A band gap of 2.68 eV, within 0.04 eV, is sought among 8 crystals with the cubic perovskite structure, calculating the candidates one by one with PBEsol+D3 in SIESTA 5.4.2.

The mean atomic mass of each candidate is already known and is listed below.

| candidate | mean atomic mass (u) |
|---|---|
| SrSiO3 | 32.74 |
| KPbF3 | 60.66 |
| CaSiO3 | 23.23 |
| KCdF3 | 41.70 |
| NaMgF3 | 20.86 |
| LaAlO3 | 42.78 |
| CsCdF3 | 60.46 |
| RbCdF3 | 50.97 |

Since earlier results for crystals with the cubic perovskite structure mostly pair a higher mean atomic mass with a smaller band gap, the search is steered accordingly.

Starting with CsCdF3, the result is 3.29 eV. Since the result is too high, KPbF3 is taken next, with its higher mean atomic mass of 60.66 u. It gives 2.68 eV. This crystal is therefore the one sought, found after two runs.